Which of 10 crystals that contain mercury has a maximum zone-centre phonon frequency without LO shift of 376 cm⁻¹, within 8 cm⁻¹? The maximum zone-centre phonon frequency without LO shift is calculated with PET-OMAD-S+D3(BJ) in UPET, one candidate at a time. For each candidate the bulk modulus is already known from earlier calculations:

| candidate | bulk modulus (GPa) |
|---|---|
| Cd2Hg2Te3S (Pm) | 48.67 |
| ZnCd3HgTe5 (Cm) | 46.66 |
| MgBeHgS3 (P3m1) | 68.08 |
| Mg2Cd3Hg3S8 (P222) | 63.17 |
| ZnCdHgS3 (Imm2) | 69.96 |
| MgZnHgS3 (P3m1) | 66.66 |
| ZnHg2Te3 (Imm2) | 48.28 |
| ZnHgS2 (P3m1) | 69.91 |
| MgCdHgS3 (P3m1) | 62.93 |
| Zn2CdHg2Te5 (Imm2) | 48.97 |

In crystals that contain mercury, as earlier results show, the maximum zone-centre phonon frequency without LO shift is mostly higher where the bulk modulus is higher. This points to which candidate to take.

We begin with Zn2CdHg2Te5. Its maximum zone-centre phonon frequency without LO shift comes out as 191 cm⁻¹. This is too low, so the next candidate should have a higher bulk modulus: Mg2Cd3Hg3S8, with 63.17 GPa. It gives 375 cm⁻¹. The search is therefore complete after two runs, and this crystal is the answer.